For GaAl3N4 (Pm), the question is which strain along [100] under uniaxial stress gives a mean nearest-neighbour distance of 1.8919 Å, to within 0.0005 Å. It is answered with PET-MAD-S 1.6 calculations in UPET. Calculations are restricted to -3, -2, -1 and 0 %, with no values in between.

The first run, at 0 %, gives 1.8946 Å. With the result too high and given that stretching a crystal usually moves its atoms apart, the search moves to -2 %: 1.8886 Å. From the last two runs, a linear estimate places the target at roughly -0.9 %. The run at -1 %, the nearest setting, yields 1.8920 Å. The result is close enough to the target, and no further runs are needed.